## Which biaxial strain in the (0001) plane brings NbSe2 (CdI2 type) to the wanted maximum zone-centre phonon frequency without LO shift?

Our target is a maximum zone-centre phonon frequency without LO shift of 310.0 cm⁻¹ for NbSe2 (CdI2 type), within 0.6 cm⁻¹. We vary the biaxial strain in the (0001) plane and calculate each setting with PBE+D3(BJ) in VASP. We restrict the search to -3, -2, -1 and 0 %, since the setup allows runs at these settings only.

Our first run uses -3 % and returns 322.7 cm⁻¹.

At the outermost setting the first run gives a value that is too high. The remaining candidates all lie on one side, and the next run, with -1 %, gives 314.9 cm⁻¹.

A straight line through the last two runs reaches the target at about +0.3 %. The nearest available setting is 0 %, and it gives 310.4 cm⁻¹.

The result matches 310.0 cm⁻¹ within the tolerance, and the search stops after three runs.